The formation energy of crystals of space group C2/m and a search for a target value

I have 13 crystals of space group C2/m to choose from and want one with a formation energy of −1.3900 eV/atom, within 0.1000 eV/atom. The formation energy is calculated with LDA in VASP, candidate by candidate. The mean atomic mass of each candidate is already known and is listed below.

<table>
<tr><th>candidate</th><th>mean atomic mass (u)</th></tr>
<tr><td>ZrSiGe2S8</td><td>43.4</td></tr>
<tr><td>MgSn2O4</td><td>46.5</td></tr>
<tr><td>Sc2AlN3</td><td>26.5</td></tr>
<tr><td>Si3SnO8</td><td>27.6</td></tr>
<tr><td>La2Sc2InN5</td><td>55.3</td></tr>
<tr><td>HfSiGe2O8</td><td>40.0</td></tr>
<tr><td>Lu3In2P5</td><td>90.9</td></tr>
<tr><td>YSc2N3</td><td>36.8</td></tr>
<tr><td>Na6ZnSb2</td><td>49.6</td></tr>
<tr><td>Hf2SiGeO8</td><td>48.8</td></tr>
<tr><td>YScInN3</td><td>48.5</td></tr>
<tr><td>Li3Ni2SbO6</td><td>29.7</td></tr>
<tr><td>Na3Pb2</td><td>96.7</td></tr>
</table>

For crystals of space group C2/m, earlier results suggest that the formation energy is mostly higher where the mean atomic mass is higher. I let this guide the search. My first calculation is for Li3Ni2SbO6, and it gives −1.7467 eV/atom. The value falls short of the target, so I move to YSc2N3, whose mean atomic mass of 36.8 u is higher. The calculation gives −2.1941 eV/atom. For YSc2N3 the result went against the rule of thumb and away from the target. This tells me that more than the mean atomic mass matters, and I go on with the search. Since the value is too low, I choose a crystal with a higher mean atomic mass, namely La2Sc2InN5 at 55.3 u. Its result is −1.4483 eV/atom. That matches the target of −1.3900 eV/atom, and I stop after three runs.